**Screening crystals that contain zirconium for a target effective electron mass**

The aim is to find which of 14 crystals that contain zirconium has an effective electron mass of 0.30 mₑ, within 0.05 mₑ. The effective electron mass is calculated for one candidate at a time with SCAN in VASP 6.6.1. Before the present calculations, each structure was relaxed with r2SCAN. The following values of the band gap come from earlier calculations on the candidates.

| candidate | band gap (eV) |
|---|---|
| ZrHfGe2O8 (Amm2) | 1.50 |
| Sr3ZrHf2O9 (P4/mmm) | 4.03 |
| Zr2HfSiO8 (C2/m) | 2.98 |
| BaZrO3 (I4/m) | 3.67 |
| Zr3SiO8 (Amm2) | 3.98 |
| Zr3Si6Ge3N16 (P1) | 3.22 |
| ZrO2 (C2/m) | 4.91 |
| ZrHf3O8 (P-4m2) | 4.93 |
| Ba3Zr2HfO9 (P4/mmm) | 3.77 |
| ZrSiGeO6 (P2) | 5.06 |
| ZrHf2SiO8 (P2) | 4.18 |
| Zr3Si4SnS2O14 (Pm) | 2.23 |
| ZrSi4Sn3S2O14 (Pm) | 1.79 |
| MgZrAl2O6 (R32) | 4.36 |

In earlier results for crystals that contain zirconium, the band gap and the effective electron mass mostly rise together: a larger band gap comes with a larger effective electron mass. This is used to select candidates.

For the first candidate, ZrHf2SiO8, the effective electron mass comes out as 0.92 mₑ. To bring the value down, Zr2HfSiO8 is calculated next, with a smaller band gap of 2.98 eV. It yields 0.73 mₑ. Above target. Next is Zr3Si4SnS2O14, chosen for its smaller band gap (2.23 eV), with the result 0.82 mₑ. The value for Zr3Si4SnS2O14 went the wrong way, which shows that band gap does not fully determine the result. The search continues. To bring the value down, ZrHfGe2O8 is calculated next, with a smaller band gap of 1.50 eV. It yields 0.29 mₑ. This is within the tolerance. The search ends after four runs with this crystal.